Searching over the share of Zr replaced by V for a target longitudinal speed of sound in ZrB2 (P6/mmm)

We wish to determine the share of Zr replaced by V that brings the longitudinal speed of sound of ZrB2 (P6/mmm) to 10.100 km/s, to within 0.070 km/s. The calculations are made in Quantum ESPRESSO with PBEsol. The calculations can be carried out only at the following settings: 0, 33.3, 66.7 and 100 %.

We begin at 0 % and obtain 9.601 km/s. With the first run at an end of the range and its result too low, the remaining candidates lie on one side. 66.7 % is run next and gives 10.134 km/s. Since this value is close enough to the target of 10.100 km/s, the search is complete. It took two runs. Interpolating between the calculated points, we expect exactly 10.100 km/s at about 62.4 %.